### The bulk modulus of crystals of space group P-3m1 and the search for a target value

This search looked for a crystal among 13 crystals of space group P-3m1 with a bulk modulus of 291.3 GPa, within 9.0 GPa. The bulk modulus was computed one candidate at a time, with PBEsol in the unnamed code. Earlier calculations had given the mean nearest-neighbour distance for each candidate, as shown in the following table.

\begin{tabular}{lr}
\hline
candidate & mean nearest-neighbour distance (Å) \\
\hline
ZrTaC2 & 2.2607 \\
K3I2Cl & 3.3366 \\
Zr2PC & 2.4194 \\
Hf2TiC3 & 2.2429 \\
Zr2NbCN2 & 2.2542 \\
Ru3Si2 & 2.4179 \\
HfNb2C3 & 2.2411 \\
ZrHf2C2N & 2.2753 \\
Y2InN3 & 2.3839 \\
Cd3SeS2 & 2.7250 \\
Mg3P2 & 2.5793 \\
ZnIn2Ni & 2.5215 \\
Ti3Mo3P4C2 & 2.3322 \\
\hline
\end{tabular}

The choice was guided by earlier results for crystals of space group P-3m1, in which a larger mean nearest-neighbour distance was mostly found together with a lower bulk modulus. The search began with ZrHf2C2N. Its bulk modulus came out as 253.0 GPa. This was too low, so a crystal with a smaller mean nearest-neighbour distance was chosen next: HfNb2C3, whose mean nearest-neighbour distance was 2.2411 Å. It gave 295.6 GPa. Since this was close enough to 291.3 GPa, this crystal was the one looked for and the search ended after two runs.